Which biaxial strain in the (110) plane gives AlBN2 (P-4m2) the wanted strain normal to the plane

To find the biaxial strain in the (110) plane at which the strain normal to the plane of AlBN2 (P-4m2) is -1.9 %, within 0.2 %, I ran a series of calculations with r2SCAN in VASP. I should add that I can only run the calculations at -2, -1, +1 and +2 % and at nothing in between.

My starting point was -2 %, and the result there was 1.7 %. The value so far was too high, and since a crystal that is stretched in a plane usually gets thinner across it, the next setting had to lie on the side that corrects this. I chose -1 %, which gave 0.9 %. The last two runs, joined by a straight line, point to about +2.5 %. I ran the nearest setting available, +2 %, which came out at -1.8 %. Since this lies within the tolerance, the search was complete after three runs.